Problem: find the strain along [110] under uniaxial stress for which the calculated minimum direct gap of BAs (zinc blende) lies within 0.020 eV of 3.976 eV. Method: HSE06@PBE, in GPAW 26.7.0. Before these calculations, the structures were relaxed with a different method, PBEsol. Only the following settings are available for runs: -2.25, -1.5, -0.75 and 0 %.

A first calculation at 0 % yields 4.098 eV. The result at the extreme setting exceeds the target, which leaves settings on a single side. Of these, -0.75 % is the next to run, and it returns 3.977 eV. This result is close enough to the target of 3.976 eV, and we stop here after two runs.